Selecting a crystal from films that contain indium by its ionisation energy

The task is to identify, among 10 films that contain indium, a crystal whose ionisation energy equals 5.322 eV within 0.040 eV. Calculations are performed with PBEsol in VASP for one candidate at a time. The geometries entering the calculations had been obtained earlier by relaxation with LDA. The following table lists the band gap of each candidate, as known from earlier calculations.

```
candidate         crystal structure    film  band gap (eV)
ScInO3(10-11)                   R-3  13.2 Å           2.43
GaInN2(11-20)                  P3m1  10.0 Å           0.78
In3As2P(100)                     C2  18.9 Å           0.59
Ga2InAs3(100)                  Imm2   4.1 Å           1.49
AlIn3As4(010)                    Cm  10.5 Å           0.75
ScIn3Te4(100)                 I-42m   4.1 Å           0.69
AlInSbAs(11-20)                P3m1   4.3 Å           1.55
AlGaInAs3(11-20)               P3m1   8.1 Å           1.02
InGaZnO4(11-20)                 R3m   8.2 Å           1.47
ScInCdO4(11-20)                 R3m   8.5 Å           1.64
```

In earlier results for films that contain indium, those with a larger band gap have mostly shown a higher ionisation energy too, and the selection of candidates relies on this.

The search starts with AlIn3As4(010), whose ionisation energy is calculated to be 4.989 eV.

The result is below the target, so we continue with AlGaInAs3(11-20), a candidate with a larger band gap (1.02 eV), and obtain 5.102 eV.

From the last two results on a straight line, the target lies at about 1.55 eV in band gap. The run on AlInSbAs(11-20) (1.55 eV) gives 5.323 eV.

Since the value falls inside the tolerance, the search ends here with this crystal as the one sought.